We sought the pressure at which the volume per atom of RuC3Br2O3 (C2/m) reaches 16.485 Å³, within 0.200 Å³, using rVV10 calculations in the unnamed plane-wave code. Only the settings 0, 2, 4 and 8 GPa are accessible in the present set of runs.

We started at 8 GPa, which gives 15.318 Å³.
At this stage the result was too low. It is known that pressure lowers the volume per atom, so 4 GPa was chosen next, giving 16.538 Å³.
No further settings were tried, as this value falls within the tolerance. The search thus required two runs.